Looking through tin-doped crystals for the target substitution energy

Task: among 13 tin-doped crystals, locate one whose substitution energy lies within 0.2 eV of 3.6 eV. Each candidate gets its own SevenNet-0+D3(BJ) calculation in SevenNet 0.13.0.

The table lists the distance to the site's neighbours of every candidate, taken from earlier calculations.

```
candidate     crystal structure                      defect  mean distance to neighbours (Å)
WMoTe2SeS                    Cm  Sn-doped, cell of 24 atoms                            2.827
AlGaIn2N4                   I-4  Sn-doped, cell of 32 atoms                            2.115
Al3GaO6                      R3  Sn-doped, cell of 40 atoms                            2.074
Sb4SeS5                      Cm  Sn-doped, cell of 30 atoms                            2.850
CrSi2                    P6_422  Sn-doped, cell of 27 atoms                            2.611
Al2Ga3As5                   R3m  Sn-doped, cell of 30 atoms                            2.632
MgO                   rock salt  Sn-doped, cell of 32 atoms                            2.312
AlGaIn2P4                  P3m1  Sn-doped, cell of 32 atoms                            2.560
CdP2                     Pna2_1  Sn-doped, cell of 24 atoms                            2.518
Al3In2Sb2As3                R3m  Sn-doped, cell of 30 atoms                            2.710
Bi3SbTe5Se                   P1  Sn-doped, cell of 30 atoms                            3.086
MoSeS                      C2/m  Sn-doped, cell of 24 atoms                            2.578
BiSBr                      Pnma  Sn-doped, cell of 24 atoms                            2.864
```

The choice follows a trend from earlier results: in tin-doped crystals, the distance to the site's neighbours and substitution energy mostly move in opposite directions, so a larger distance to the site's neighbours points to a lower substitution energy.

We begin the search at Sn-doped Sb4SeS5, which yields -0.4 eV. We need a higher value and turn to Sn-doped MgO, with a smaller distance to the site's neighbours of 2.312 Å. It returns 6.3 eV. A straight line through the last two results puts the target at a distance to the site's neighbours of about 2.529 Å. Of the candidates left, Sn-doped CdP2 comes nearest (2.518 Å) and gives 0.8 eV. End of search: three runs give no match. Going by the rule and the results, the wanted crystal needs a distance to the site's neighbours from 2.312 Å to 2.518 Å. The remaining candidates all lie outside that window, and Sn-doped MgO comes closest with 6.3 eV.